Finding the pressure that gives TiO2 (P6_3/mmc) a wanted band gap

Question: at what pressure is the band gap of TiO2 (P6_3/mmc) equal to 3.612 eV, within 0.020 eV? Method: PBEsol calculations with VASP 6.6.1. Only the settings 0, 2, 4, 6 and 8 GPa are available for runs.

A first run at 4 GPa gives 3.466 eV. The result lies below the target. A second run at 8 GPa shows which way to go: it gives 3.613 eV. The result is within the tolerance, so no more runs are needed. The search took two runs.